This memo tracks a search: for SnPbO3 (Amm2), what biaxial strain in the (001) plane brings the band gap to 1.554 eV within 0.020 eV? Each run uses LDA in ABINIT 10.8.3. For this study, runs are limited to -3.6, -2.4, -1.2 and 0 %, with nothing in between.

Starting point: -2.4 %, which gives 1.585 eV. Since the result is too high and a single run gives no direction, we add a run at -3.6 %, which gives 1.659 eV. That was the wrong direction, so the following run is at -1.2 % instead. It gives 1.508 eV. This one does not converge on a setting. The target, 1.554 eV, lies between what -2.4 % and -1.2 % give, and both are outside the tolerance. -2.4 % comes closest with 1.585 eV. Linear interpolation suggests about -1.9 % would hit it.